**Finding the pressure that sets the density of Sc2AlInN4 (Cm)**

The task is to find the pressure at which Sc2AlInN4 (Cm) has a density of 5.49 g/cm³, within 0.01 g/cm³. Each trial is a PBE calculation in the unnamed plane-wave code. Runs are available at 0, 2.5, 5 and 10 GPa only, so the answer must be sought among these settings.

Starting at 0 GPa, the result is 5.36 g/cm³. Our value is too low at this stage. Since pressure raises the density, the next setting to try is 5 GPa, and it gives 5.49 g/cm³. This lies within the tolerance, so we are finished after two runs.